The target is a mean nearest-neighbour distance of 2.905 Å, within 0.020 Å, among 14 crystals of space group Pm. The mean nearest-neighbour distance is obtained for one candidate at a time from PBE+D3(BJ) calculations in VASP.

For all candidates, the mean atomic mass is available beforehand. The values are as follows.

| candidate | mean atomic mass (u) |
|---|---|
| TaNbPt2Se7S | 104.1 |
| HfSn3SeS7 | 69.8 |
| HfW2MoSe4S4 | 90.5 |
| NbGaSe2S2 | 64.1 |
| Cd2Bi2BrClO4 | 82.2 |
| Mo4Te5Se3 | 104.9 |
| W2Mo2Se3S5 | 79.7 |
| TaWTe2S2 | 114.0 |
| Bi2Sb6Te6Se5S | 117.1 |
| Ta3ReTe4S4 | 114.0 |
| TiWMo2Se8 | 87.9 |
| ScBi2SbTe4Se2 | 125.3 |
| ZrHfTe2SeS | 106.0 |
| ReMo3Se3S5 | 72.6 |

For crystals of space group Pm, earlier results indicate that the mean nearest-neighbour distance is mostly larger where the mean atomic mass is higher. The choice of the next candidate follows this.

1. The search begins with NbGaSe2S2, which gives 2.426 Å.
2. With the value too low, Bi2Sb6Te6Se5S is chosen next for its higher mean atomic mass of 117.1 u. Its result is 2.917 Å.

This identifies the crystal sought, after two runs.